## Setting share of O replaced by N to obtain a target lattice parameter a for HfGeO4 (Cmmm)

The aim was to find the share of O replaced by N at which the lattice parameter a of HfGeO4 (Cmmm) reached 6.568 Å, within 0.002 Å. Calculations with PET-OMat-S in UPET were used to answer this. Only the settings 0, 3.12, 6.25 and 12.5 % were available for the runs.

The first run, at 6.25 %, gave 6.581 Å. Being too high, the first result alone did not indicate which way to move. A second run at 0 % gave 6.562 Å. The last two runs, joined by a straight line, pointed to about 2.0 %. At 3.12 %, the closest available setting, the result was 6.572 Å. Between the neighbouring settings 0 % and 3.12 % the result crossed the target of 6.568 Å, but neither setting gave a value within the tolerance, so no setting was found. The closest was 3.12 % at 6.572 Å. On a straight line between the two results, the target was reached at about 1.9 %.